Looking for a basal-plane product of resistivity and mean free path of 13.9 ×10⁻¹⁶ Ω m² within 0.2 ×10⁻¹⁶ Ω m² among 13 crystals of space group R-3m that contain molybdenum, calculating one candidate at a time with r2SCAN in the unnamed code. Below is the volume per atom per candidate, as found in earlier calculations.

```
candidate  volume per atom (Å³)
Zr3Mo2                   19.691
VMoC2                     9.639
W4Mo                     15.849
Ti2Mo3                   15.720
Ta3Mo2                   16.932
Ta2Mo3                   16.478
Ti3Mo2                   16.195
W3Mo2                    15.803
Nb2Mo3                   16.502
V3Mo2                    14.118
MoB2                      9.118
RuMo                     14.584
ZrMoSi2                  17.374
```

Earlier work on crystals of space group R-3m that contain molybdenum suggests a rule of thumb: where the volume per atom is larger, the basal-plane product of resistivity and mean free path is mostly larger too. We follow it here.

The first run is Ta3Mo2, giving 8.9 ×10⁻¹⁶ Ω m².

That falls short. Trying a larger volume per atom with Zr3Mo2 (19.691 Å³) gives 13.9 ×10⁻¹⁶ Ω m².

This is the crystal we were looking for, found after two runs.